# Biaxial strain in the (0001) plane required for a given strain normal to the plane of V3Pb (P6_3/mmc)

Calculations with PET-OMat-S, carried out in UPET 0.3.1, are used to find the biaxial strain in the (0001) plane that brings the strain normal to the plane of V3Pb (P6_3/mmc) to 0.259 %, within 0.050 %. Runs exist for -1, -0.5, +0.5 and +1 % only.

The first run, at +0.5 %, gives −0.287 %. It is known that a crystal that is stretched in a plane usually gets thinner across it. With the current value too low, the next run uses −0.5 % and yields 0.274 %. That result meets the target of 0.259 % within the tolerance, so no further runs are needed.